## Matching a set volume per atom within a group of crystals of space group Amm2

There are 9 crystals of space group Amm2 to choose from. We look for one with a volume per atom of 14.767 Å³, within 0.300 Å³. The volume per atom is calculated with PBEsol in GPAW, one candidate at a time.

For all candidates, the mean atomic mass is known in advance. It is listed below.

```
candidate,mean atomic mass (u)
YNbPt2,143
InAg9SnBi,118
Ca2GaSn,67
Cu2Ag3AuSn2,111
ScNbPb2O6,65
BaTiO3,47
Zr2VRu3Si3,69
SrTaNb2O6,55
Hf2NbSnO8,58
```

We know something about crystals of space group Amm2 from earlier results. Their mean atomic mass and volume per atom mostly rise together. So a candidate with a higher mean atomic mass likely has a larger volume per atom. The first calculation is for BaTiO3. It gives 12.784 Å³. We are below the target. Next is Hf2NbSnO8, with a higher mean atomic mass of 58 u. Its result is 11.132 Å³. Hf2NbSnO8 did not behave as the rule of thumb predicts. Its result moved away from the target. The mean atomic mass is only a rough guide. We go on. We are below the target. Next is Zr2VRu3Si3, with a higher mean atomic mass of 69 u. Its result is 14.849 Å³. The tolerance is met. We have found the crystal we were looking for.